**Which of the films that contain sulfur has the work function we are after?**

Out of 9 films that contain sulfur, which one comes to a work function of 4.1 eV, within 0.1 eV? We check the candidates one after another with LDA in SIESTA 5.4.2. Earlier calculations already give the mean nearest-neighbour distance of each candidate, as listed below.

| candidate | crystal structure | film | mean nearest-neighbour distance (Å) |
|---|---|---|---|
| TiS(11-20) | WC type | 6.4 Å | 2.38 |
| CdS(110) | rock salt | 17.2 Å | 2.61 |
| Ni3S2(0001) | R32 | 7.0 Å | 2.18 |
| NiS(10-10) | NiAs type | 8.8 Å | 2.28 |
| Ru2SO3(100) | – | 9 Å, S at the surface | 1.96 |
| Co3Se3S(001) | – | 11 Å, S at the surface | 2.21 |
| ScS(001) | rock salt | 12.9 Å | 2.50 |
| Cr3Te2S(10-10) | – | 10 Å, S at the surface | 2.65 |
| ZnNiS4(010) | P2_1/c | 11.4 Å | 2.18 |

Earlier results for films that contain sulfur offer a useful guide: those with a larger mean nearest-neighbour distance mostly have a smaller work function. The first candidate is Ru2SO3(100), with a work function of 5.6 eV. The result is above the target, so we turn to a crystal with a larger mean nearest-neighbour distance, namely TiS(11-20) (2.38 Å), which gives 3.7 eV. On a straight line through the last two results, the target falls at a mean nearest-neighbour distance of about 2.29 Å. So we try NiS(10-10), the closest one left at 2.28 Å, and get 5.4 eV. After three runs, the search comes up empty. Going by the results so far and the rule that guided the search, the crystal we want should have a mean nearest-neighbour distance between 2.28 Å and 2.38 Å, yet none of the remaining candidates falls in that window. The closest result was that of TiS(11-20), at 3.7 eV.